This work finds, by PET-OMat-S calculations with UPET, the share of Co replaced by Ir for which the lattice parameter a of Co2W (cubic Laves) equals 6.989 Å to within 0.030 Å. Within this study, simulations are restricted to 0, 25, 50, 75 and 100 %.

A first calculation at 50 % returns 6.928 Å.

This is too low, and one run does not indicate the direction, so a second run at 0 % follows. It gives 6.605 Å.

The last step went the wrong way, so 100 %, on the other side, is next. It gives 7.222 Å.

The target lies between the results at 50 % and 100 %, so 75 % is tried next. It gives 7.083 Å.

The search ends without a match. Results for 50 % and 75 %, which are adjacent settings, bracket the target of 6.989 Å, but both fall outside the tolerance. Of the two, 50 % comes closest at 6.928 Å. Linear interpolation places the target near 60 %.